# Crystals that contain bromine with a prescribed transverse speed of sound

The question is which of 10 crystals that contain bromine has a transverse speed of sound of 1.19 km/s, within 0.07 km/s. The transverse speed of sound is calculated with PBEsol in Quantum ESPRESSO 7.5, one candidate at a time.

Each candidate's mean atomic mass, known beforehand, is given below.

```
candidate	mean atomic mass (u)
Ca2BrN (R-3m)	43.52
LiBr (wurtzite)	43.42
Cs4I3Br (Im-3m)	124.03
Cu2IBr (P-4m2)	83.47
Rb3BrCl2 (P-3m1)	67.87
Tl2BrCl (P4/mmm)	131.03
NaLiBr2 (P4/mmm)	47.43
LiBr (rock salt)	43.42
K2PtI2Br2 (Cmmm)	98.13
Ba2NaBrO6 (Fm-3m)	47.35
```

Earlier results for crystals that contain bromine show that those with a higher mean atomic mass mostly have a lower transverse speed of sound. The choice of candidate follows this rule. The calculation for NaLiBr2, taken first, yields 2.08 km/s. Since the result is too high, Cu2IBr is taken next, with its higher mean atomic mass of 83.47 u. It gives 1.59 km/s. Since the result lies above the target, the next candidate should have a higher mean atomic mass. The choice is K2PtI2Br2 (98.13 u), giving 1.17 km/s. This is the crystal in question, and no further candidates need be examined.